Adjusting strain along [111] under uniaxial stress to reach a target band gap for BeSe (zinc blende)

To identify the strain along [111] under uniaxial stress giving a band gap of 3.345 eV (tolerance 0.020 eV) for BeSe (zinc blende), we performed G0W0@LDA calculations in ABINIT at several settings. The crystal structures had previously been relaxed with PBEsol. Runs are available at -3.6, -2.4, -1.2 and 0 % and at no other settings.

A calculation at 0 % gives a value of 3.543 eV. Since the first run was made at an extreme setting and the value obtained was too high, the remaining settings all lie on one side. Of these, -1.2 % is the next, and it gives 3.437 eV. From the last two runs, a linear estimate puts the target at approximately -2.2 %. At -2.4 %, the closest available setting, the value is 3.346 eV. As this falls within the tolerance, the search stops, having taken three runs in total.